The search covers 12 crystals that contain magnesium. The goal is a band gap of 4.196 eV within 0.200 eV, calculated for each candidate in turn with HISS in the unnamed code. A separate r2SCAN relaxation fixed the crystal structures before this step. For each candidate you already know the mean atomic mass, as listed here.

| candidate | structure | mean atomic mass (u) |
|---|---|---|
| MgS | P4_2/mnm | 28.18 |
| MgTe | P4_2/mnm | 75.95 |
| MgO | P4_2/mnm | 20.15 |
| MgZn2N2 | P-3m1 | 36.62 |
| MgZrTiO5 | Cmc2_1 | 30.42 |
| MgSe | P4_2/mnm | 51.64 |
| MgPb2Te2Se | I4/mmm | 128.81 |
| MgGa3Ni4 | R-3m | 58.53 |
| Sr3MgO | Pm-3m | 60.63 |
| Mg3ZnTe4 | P-43m | 81.09 |
| BaMgSi | P4/nmm | 63.24 |
| MgNb2S4 | Pnnm | 48.34 |

For crystals that contain magnesium, previous calculations show that mean atomic mass and band gap mostly move in opposite directions. A higher mean atomic mass thus points to a smaller band gap, and we choose accordingly.

1. The search begins with Sr3MgO. The calculation yields a band gap of 0.000 eV.
2. The result lies below the target. You move to a lower mean atomic mass and pick MgO (20.15 u), which yields 6.078 eV.
3. A straight line through the last two results puts the target at a mean atomic mass of about 32.68 u. Of the candidates left, MgZrTiO5 comes nearest with 30.42 u, and it gives 5.822 eV.
4. The result lies above the target. You move to a higher mean atomic mass and pick MgSe (51.64 u), which yields 4.058 eV.

That matches the target of 4.196 eV, and the search ends after four runs.